Which biaxial strain in the (001) plane gives BaSrHf2O6 (P4/mmm) the required mean nearest-neighbour distance

We search for the biaxial strain in the (001) plane that brings the mean nearest-neighbour distance of BaSrHf2O6 (P4/mmm) to 2.262 Å within 0.002 Å, using PET-OMat-S in UPET. The available runs cover -1.5, 0, +1.5 and +3 % and no settings in between.

We start at 0 % and obtain 2.248 Å.

The current result is too low, and stretching a crystal usually moves its atoms apart. The search therefore tries +3 % next and obtains 2.271 Å.

The linear estimate from the last two runs puts the target near +1.8 %. We run the closest setting, +1.5 %, and get 2.261 Å.

This is close enough to 2.262 Å to meet the tolerance, so no further runs follow.